## The uniaxial stress of LiInO2 (I4_1/amd) as a function of strain along [001] under uniaxial stress

For LiInO2 (I4_1/amd), which strain along [001] under uniaxial stress brings the uniaxial stress to 0.965 GPa, give or take 0.100 GPa? We find out by running PBE in SIESTA 5.4.2. Only the settings -2, -1, +1 and +2 % can actually be computed here.

Our first calculation is at −2 %, and it gives −1.319 GPa. The current value is too low. From physics, more stretching needs more tensile stress, so the search moves on to −1 %. The result is −0.626 GPa. Drawing a straight line through the last two results, we expect the target at about +1.3 %. At +1 %, the nearest setting we can use, the result is 0.505 GPa. A linear estimate from the last two points puts the target near +1.8 %, so we run at +2 %, the closest setting, and get 1.032 GPa. That is within the tolerance, so the search ends here after four runs.